Determination of the pressure at which TiCoGe (P-62m) attains a target extinction coefficient at 193 nm

For TiCoGe (P-62m), the pressure giving an extinction coefficient at 193 nm of 2.056, with a tolerance of 0.009, was searched for. The calculations were carried out at the PBEsol level using VASP. Runs are available at 0, 2.5, 5 and 10 GPa only.

Initially, 0 GPa was used, and 1.966 was obtained.

A value below the target was obtained in the first run, which used a setting at one end of the range. The search is therefore continued on the one remaining side, with 5 GPa. The result is 2.052. This lies within the tolerance, and the search is ended.